To find the strain along [111] under uniaxial stress for which the mean nearest-neighbour distance of PbSe (rock salt) is 3.0875 Å (within 0.0005 Å), I ran a series of rSCAN calculations in GPAW. Only -3.6, -2.4, -1.2 and 0 % can be used as settings.

I started at -3.6 %, which gives 3.0771 Å. I found the value to be too low. As stretching a crystal usually moves its atoms apart, the next setting to try was -1.2 %, and it gave 3.0834 Å.

Drawing a straight line through the two most recent results puts the target at roughly +0.4 %. The nearest setting I can use is 0 %. It gives 3.0872 Å. This is within the tolerance of the target, so I stopped the search here.